### Finding the biaxial strain in the (10-10) plane that gives YScGa2O6 (P-3m1) a chosen density

We look for the biaxial strain in the (10-10) plane that brings the density of YScGa2O6 (P-3m1) to 5.212 g/cm³ within 0.010 g/cm³, using CHGNet 0.3.0 in the chgnet package. Only -3, -1.5, 0, +1.5 and +3 % are available as settings for the runs.

The first run, at 0 %, gives 5.077 g/cm³. We know that stretching a crystal usually lowers its density. With the current value too low, this points to -3 %, which yields 5.212 g/cm³. That is close enough to the target 5.212 g/cm³, and the search ends. It takes two runs in total.